This search covers 9 crystals of space group P6_3/mmc. The aim is a formation energy of −0.3006 eV/atom, with a tolerance of 0.0500 eV/atom, and the formation energy is computed with AM05 in SIESTA 5.4.2 for one candidate at a time. We start from the mean nearest-neighbour distance of each candidate, which earlier calculations provide:

| candidate | mean nearest-neighbour distance (Å) |
|---|---|
| TiMoN2 | 2.13 |
| ScRu2 | 2.66 |
| PbSbS2 | 2.77 |
| NbPbS2 | 2.58 |
| InNi2 | 2.49 |
| TaPbS2 | 2.58 |
| AlN | 1.91 |
| Sc2Tl | 2.97 |
| VPbS2 | 2.49 |

Within crystals of space group P6_3/mmc, earlier results link a larger mean nearest-neighbour distance to a higher formation energy in most cases. This relation shapes the choice of candidates. Our first calculation was for AlN. Its formation energy is −1.4066 eV/atom. Too low. We therefore moved to a larger mean nearest-neighbour distance and took NbPbS2, with 2.58 Å. It yields −0.9691 eV/atom. Since the value is too low, we picked PbSbS2, which has a larger mean nearest-neighbour distance of 2.77 Å. The result is −0.0618 eV/atom. The last two results define a straight line that reaches the target at a mean nearest-neighbour distance of about 2.72 Å. Among those left, ScRu2 is closest (2.66 Å), and its result is −0.3392 eV/atom. That matches the target of −0.3006 eV/atom within the tolerance, and the search ends after four runs.